The runs below search 12 crystals of space group Cm for one with a minimum direct gap of 0.5 eV, within 0.1 eV. Candidates are taken in turn, and each is calculated with PBE+D3(BJ) in the unnamed code.

The following table lists the candidates together with their formation energy, which earlier calculations had already provided.

| candidate | formation energy (eV/atom) |
|---|---|
| Mo3Se5S | -0.734 |
| WMo3S8 | -1.004 |
| NbReMoS6 | -1.010 |
| In4TeSe2S | -0.440 |
| Hf4PtSe2S8 | -1.338 |
| W2Se3S | -0.658 |
| Ga6Se5S | -0.587 |
| Al2GaInTeSe3 | -0.518 |
| BiSbSe3 | -0.285 |
| GaInSe2 | -0.462 |
| MgSn5O6 | -1.491 |
| Bi3SbTe6 | -0.204 |

For crystals of space group Cm, earlier results show that the formation energy and the minimum direct gap mostly move in opposite directions, with a higher formation energy usually meaning a smaller minimum direct gap. This pattern guided which candidates were tried.

The search starts with Ga6Se5S, whose minimum direct gap comes out at 0.9 eV.

That result is too high, so the next candidate is a crystal with a higher formation energy: Bi3SbTe6, whose formation energy is -0.204 eV/atom. It gives 0.2 eV.

A straight line through the last two results puts the target at a formation energy of about -0.368 eV/atom. Of the candidates left, In4TeSe2S comes closest, with -0.440 eV/atom, and gives 0.3 eV.

Since the value lies below the target, the search moves to a lower formation energy and takes Al2GaInTeSe3 (-0.518 eV/atom), which yields 1.1 eV.

A linear estimate from the last two results suggests a formation energy of about -0.460 eV/atom. Among the crystals not yet calculated, GaInSe2 is the closest, at -0.462 eV/atom, and its result is 0.5 eV.

This crystal is therefore the one the search was looking for, found after five runs.